This search goes through 12 crystals that contain germanium for an effective hole mass of 1.559 mₑ, within 0.060 mₑ. optB88-vdW calculations in CP2K treat one candidate at a time. Known values of the band gap, from earlier calculations:

| candidate | structure | band gap (eV) |
|---|---|---|
| Si7Ge4Sn3 | Cm | 0.31 |
| Ge5Te2SeS2 | I4mm | 0.57 |
| Hf3GeO8 | P2/m | 2.41 |
| Ge4PbTe2Se3 | R3m | 0.61 |
| GeBi2Sb2Te7 | P3m1 | 0.36 |
| CsGeCl3 | cubic perovskite | 1.09 |
| Sc2Ge2Te5 | P-3m1 | 0.76 |
| Ge3PbSe2S2 | Imm2 | 0.76 |
| TiPdGe | half-Heusler | 0.68 |
| SrGeCl4 | P4/nmm | 3.10 |
| Sc2Ge2Te5 | Cm | 0.78 |
| ZnGeP2 | I-42d | 1.01 |

The choice is guided by earlier results for crystals that contain germanium: where the band gap is larger, the effective hole mass is mostly larger as well. The search starts with TiPdGe, which gives 0.876 mₑ. The result falls short of the target, so a crystal with a larger band gap follows. CsGeCl3, with 1.09 eV, gives 0.112 mₑ. Contrary to the guide, CsGeCl3 moves the result away from the target. Other factors besides the band gap matter here. The search continues. Since the value is too low, SrGeCl4 is tried next for its larger band gap of 3.10 eV. It gives 1.555 mₑ. This is the crystal that was looked for, so the search ends.